The question is which of 11 crystals of four elements has a band gap of 2.152 eV, within 0.200 eV. The band gap is calculated with r2SCAN0 in VASP, one candidate at a time. Atomic positions and cells were taken from a prior relaxation with PBEsol.

What is known beforehand is the mean atomic mass of each candidate, as given below.

| candidate | structure | mean atomic mass (u) |
|---|---|---|
| SnPb4Te4Se | R3m | 153.7 |
| NaLaSn2O6 | P4/mmm | 49.5 |
| Al2AsPO8 | I-4 | 24.0 |
| LaSc2AlO6 | R3 | 35.2 |
| HgPb2Te2S | P3m1 | 150.4 |
| ScInCu2O4 | P-3m1 | 43.9 |
| AlCuTeS | I2_12_12_1 | 62.5 |
| MgCr4CdSe8 | F-43m | 69.7 |
| ZrTiPb2O6 | R3m | 64.9 |
| AlGaIn2O6 | R3 | 42.2 |
| Ba2TiPbO6 | Fm-3m | 62.6 |

For crystals of four elements, earlier calculations indicate that where the mean atomic mass is higher, the band gap is mostly smaller. This trend steers the search.

1. Starting with AlCuTeS, the calculation gives 2.628 eV.
2. To bring the result down, a crystal with a higher mean atomic mass is needed, and MgCr4CdSe8, with a mean atomic mass of 69.7 u, gives 2.191 eV.

The calculation for MgCr4CdSe8 gives 2.191 eV, close enough to 2.152 eV. In all, two runs were needed.